Runs with EAM in LAMMPS 22 Jul 2025 are made on 10 crystals of space group Cmmm that contain palladium, one candidate at a time, to find one with a shear modulus of 59.8 GPa to within 0.7 GPa.

Earlier calculations give the following values of volume per atom for the candidates.

| candidate | volume per atom (Å³) |
|---|---|
| FeCoPd2 | 13.2 |
| Ni5Pd2Pt | 12.3 |
| AuPd3 | 15.3 |
| Ni2PdPt | 12.7 |
| CoNi2Pd | 12.1 |
| Co3Pd | 12.3 |
| AgPd3 | 15.2 |
| Au7Pd | 16.7 |
| CuPd3 | 14.1 |
| Fe4Co3Pd | 11.8 |

Among crystals of space group Cmmm that contain palladium, a larger volume per atom has mostly gone with a lower shear modulus in earlier results. The search uses this as a guide.

The calculation for Au7Pd, the first candidate, gives 30.4 GPa. Below target, hence a candidate with a smaller volume per atom: Ni5Pd2Pt, with 12.3 Å³, giving 56.4 GPa. As the result is below the target, the next candidate should have a smaller volume per atom. Fe4Co3Pd, at 11.8 Å³, comes out at 65.9 GPa. The last two results, joined by a straight line, point to a volume per atom of about 12.1 Å³. Running CoNi2Pd (12.1 Å³), the nearest remaining, gives 59.4 GPa. That matches the target of 59.8 GPa. Search closed after four runs.